Goal: the pressure at which the volume per atom of Mg4ZnSnO6 (P2/m) reaches 10.23 Å³, within 0.02 Å³. Calculations use PBEsol in VASP 6.6.1. Calculations can be done for 0, 2, 4 and 6 GPa and for no other settings.

First setting 0 GPa. The value comes out as 10.58 Å³. The value so far is too high. It is known that pressure lowers the volume per atom. So the next setting is 2 GPa. It gives 10.43 Å³.

By a straight line through the last two results, the target lies near 4.7 GPa. 4 GPa is the closest setting available. It yields 10.30 Å³. A straight line through the last two runs reaches the target at about 5.1 GPa. The nearest available setting is 6 GPa. It gives 10.18 Å³. The target 10.23 Å³ lies between the results for 4 GPa and 6 GPa. These two are neighbours among the available settings. Both results are outside the tolerance. The closest is 6 GPa, at 10.18 Å³. Linear interpolation puts the target at about 5.2 GPa.